For Si2N2O (Cmc2_1), the biaxial strain in the (010) plane is varied until the minimum optical phonon frequency reaches 205 cm⁻¹, within 1 cm⁻¹. Each value comes from r2SCAN in the unnamed plane-wave code. Only the settings -3, -2, -1 and 0 % are available for runs.

The first run, at 0 %, gives 185 cm⁻¹.

Since the first run already sat at the end of the range and fell short of the target, only settings on one side are left. Next is -1 %: 191 cm⁻¹.

The last two runs, joined by a straight line, point to about -3.3 %. The closest setting we can use is -3 %, giving 206 cm⁻¹.

The result lies within the tolerance, and the search ends after three runs.